## Band gap of Li2NbBiO6 (R-3) as a function of strain along [0001] under uniaxial stress

For Li2NbBiO6 (R-3), the strain along [0001] under uniaxial stress is varied until the band gap is within 0.01 eV of 1.48 eV. The runs use PBEsol in VASP 6.6.1. Results can be obtained for -0.75, 0, +0.75 and +1.5 %, and for no setting in between or beyond.

The first run, at 0 %, gives 1.46 eV. Since the result is too low and the direction of change is unknown from one point, a run at +1.5 % is added. It yields 1.39 eV. A straight line through the last two runs reaches the target at about −0.43 %. The nearest available setting is −0.75 %, which gives 1.48 eV. This meets the target: at −0.75 %, the result is 1.48 eV, after three runs in total.